# Search over biaxial strain in the (10-10) plane for a wanted density of NbN (WC type)

For NbN (WC type), the biaxial strain in the (10-10) plane was sought at which the density equals 8.26 g/cm³, within 0.02 g/cm³. The answer was obtained from PET-OMat-S calculations in UPET. Only -3.6, -2.4, -1.2 and 0 % are available as settings for these runs.

First, a run at 0 % was made, giving 7.99 g/cm³. The run so far gave a value that is too low, and stretching a crystal usually lowers its density. This points towards −2.4 %, which was run next and gave 8.26 g/cm³. The target of 8.26 g/cm³ is met within the tolerance, so no further runs were needed.